## Finding the thickness of a film with (110) faces that gives PbTe (rock salt) a target band gap

The target here is a band gap of 0.907 eV for PbTe (rock salt), accepted within 0.020 eV. Runs at different values of the thickness of a film with (110) faces are calculated with PBE in GPAW until one meets it. The crystal structures used here were relaxed beforehand with PBEsol. Only the settings 4.6, 9.1, 13.7 and 18.2 Å can be computed.

Starting at 13.7 Å, the calculation returns 0.807 eV.

The result lies below the target. With only one run, the direction is not yet known, so the next run is placed at 9.1 Å. It gives 0.918 eV.

That is close enough to the target of 0.907 eV, and the search stops after two runs.